For CoMo2 (fluorite), the pressure that brings the density to 9.12 g/cm³ within 0.02 g/cm³ was sought through calculations with MACE-MPA-0 in MACE. Calculations can be performed only at the following settings: 0, 2.5, 5 and 10 GPa.

Initially, a value of 8.98 g/cm³ was obtained at 0 GPa.

The result up to this point was too low. This, together with the fact that pressure raises the density, led to 5 GPa being calculated next, and 9.17 g/cm³ was obtained.

The results at 0 GPa and 5 GPa bracket the target. At 2.5 GPa, between them, 9.08 g/cm³ was obtained.

Between 2.5 GPa and 5 GPa, two neighbouring settings, the target of 9.12 g/cm³ is passed, but neither result lies within the tolerance. The nearer one belongs to 2.5 GPa and amounts to 9.08 g/cm³. On a straight line between the two, the target would be reached at about 3.6 GPa.

All runs are summarized below in chronological order.

```json
[
  {"pressure (GPa)": 0, "density (g/cm³)": 8.98},
  {"pressure (GPa)": 5, "density (g/cm³)": 9.17},
  {"pressure (GPa)": 2.5, "density (g/cm³)": 9.08}
]
```